### The Fermi velocity of crystals with the Heusler structure: a targeted search

The target is a Fermi velocity of 6.49 ×10⁵ m/s, within 0.20 ×10⁵ m/s, among 8 crystals with the Heusler structure. The Fermi velocity is obtained for one candidate at a time from PW91 calculations in PySCF 2.15.1. The crystal structures used here had previously been relaxed with PBE.

Prior to the search, the mean atomic mass of each candidate is known. These values are given below.

```
candidate  mean atomic mass (u)
LiGdHg2                     141
MnNi2Si                      50
LiNdHg2                     138
MnCo2Si                      50
TaWMo2                      139
MnFe2Si                      49
LiSmHg2                     140
LiErHg2                     144
```

Within crystals with the Heusler structure, earlier results show a higher Fermi velocity mostly accompanying a higher mean atomic mass, which guides the selection. The first crystal calculated is LiNdHg2, with the result 1.00 ×10⁵ m/s. Since the value is too low, a candidate with a higher mean atomic mass follows, namely LiErHg2 with 144 u. The calculation gives 6.51 ×10⁵ m/s. This crystal is therefore the one sought, and the search ends.